Out of 11 crystals that contain iron we seek one whose net spin moment per atom is 1.1 μB to within 0.1 μB, computing the net spin moment per atom for one candidate at a time with r2SCAN in the unnamed plane-wave code. Lattice and atomic positions were taken from an earlier relaxation carried out with PBEsol. The table below summarises the density of states near the Fermi level for each candidate, taken from earlier calculations.

| candidate | DOS within 0.2 eV of the Fermi level (states/eV per atom) |
|---|---|
| FeCoNiPt (Pmmm) | 0.48 |
| Fe6AuPt (P4/mmm) | 0.95 |
| FeNi3Ir3Ge (P4mm) | 0.76 |
| Fe5Ni (Cmmm) | 0.70 |
| MnFeCo2Ni4 (Pmm2) | 0.61 |
| Sc2AlFeO6 (Fm-3m) | 0.34 |
| FeSn (P6/mmm) | 0.49 |
| MnFe2Co2 (Imm2) | 0.90 |
| Fe3TeO6 (R3) | 0.45 |
| Fe3NiSi2 (Amm2) | 0.43 |
| Fe2Ni5 (R-3m) | 0.96 |

The choice of candidates is guided by a trend seen in earlier results for crystals that contain iron: where the density of states near the Fermi level is higher, the net spin moment per atom is mostly larger as well.

The first run is for Sc2AlFeO6 and gives 0.1 μB.

Since the value is too low, the next crystal should have a higher density of states near the Fermi level. The choice is MnFeCo2Ni4, at 0.61 states/eV per atom, and it yields 1.6 μB.

Joining the last two results by a straight line gives a density of states near the Fermi level of roughly 0.52 states/eV per atom for the target. The nearest candidate left is FeSn (0.49 states/eV per atom), and it gives 1.1 μB.

With this the search is complete. This crystal meets the target of 1.1 μB within the tolerance.